### Finding the biaxial strain in the (001) plane that gives MgZnO2 (P-4m2) its wanted strain normal to the plane

For MgZnO2 (P-4m2), we search for the biaxial strain in the (001) plane that yields a strain normal to the plane of 1.4 % within 0.3 %, running SevenNet-l3i5 calculations in SevenNet 0.13.0. Only the settings -2, -1, +1 and +2 % enter the calculations, so the answer must come from among them.

Starting at -2 %, we find 2.9 %.

The search now has a value that is too high. Because a crystal that is stretched in a plane usually gets thinner across it, it turns to -1 %, and this run produces 1.5 %.

This is within the tolerance of the target value, so the search ends.